The question is which of 12 crystals of four elements has a longitudinal speed of sound of 7.64 km/s, within 0.20 km/s. The longitudinal speed of sound is calculated with SevenNet-l3i5+D3(BJ) in SevenNet 0.13.0, one candidate at a time. The mean atomic masses of all candidates are known in advance. They are shown below.

| candidate | mean atomic mass (u) |
|---|---|
| Zn5TeSe2S2 (I-4m2) | 67.66 |
| ZrNb2Si3O12 (P1) | 30.74 |
| Ti2NiPtGe2 (P-4m2) | 82.46 |
| LuScAl2O6 (P-3m1) | 36.99 |
| LiBiSCl2 (Cmcm) | 63.78 |
| Cs2CdS2O6 (R-3m) | 48.94 |
| SiGe2Sn3N8 (Cm) | 45.82 |
| MgSc2PbO6 (Imm2) | 41.74 |
| In4SbAs2P (Amm2) | 95.23 |
| MgZn2Cd3Te6 (P3m1) | 104.82 |
| LaYTa2O8 (P2) | 59.81 |
| YSc2AlO6 (P-6m2) | 30.18 |

Earlier results for crystals of four elements show a trend. Those with a higher mean atomic mass mostly have a lower longitudinal speed of sound. This trend guides the choice of candidates.

The search starts with LaYTa2O8. The result is 5.43 km/s. The value is too low. The next crystal, YSc2AlO6, has a lower mean atomic mass of 30.18 u. The result is 7.63 km/s. This crystal meets the target. No further candidates were checked.